Screening crystals that contain indium by band gap

The search covers 15 crystals that contain indium. The goal is a band gap of 0.9 eV, within 0.1 eV. Each candidate is calculated in turn with PBE0@PBE in GPAW. The crystal structures used here were relaxed beforehand with r2SCAN+D3(BJ). Known beforehand is the mean atomic mass of every candidate:

| candidate | structure | mean atomic mass (u) |
|---|---|---|
| In2SeS | P-6m2 | 85 |
| In2TeSe | Cm | 109 |
| AlIn3Se4 | P1 | 86 |
| GaIn5Te3Se3 | Cm | 105 |
| Ga2InTeSe2 | Cm | 90 |
| InSe | C2/m | 97 |
| In6TeSe2S3 | Cm | 89 |
| Al5Ga2InTe3Se5 | Pm | 73 |
| In3Se2S | Cm | 89 |
| GaIn3Se4 | P3m1 | 91 |
| InSe | P-6m2 | 97 |
| Ga5InTe6 | Cm | 102 |
| AlGa2In5Te3Se5 | Pm | 95 |
| Al4Ga2In2Te3Se5 | Pm | 78 |
| InSbTe2Se | R3m | 114 |

Earlier results for crystals that contain indium show that a higher mean atomic mass mostly goes with a smaller band gap. This guides the choice among the candidates.

The search starts with In2TeSe, whose band gap is 1.4 eV. This is above the target. A candidate with a higher mean atomic mass is needed, and InSbTe2Se (114 u) is chosen. It gives 0.9 eV. This is the crystal sought. The search took two runs.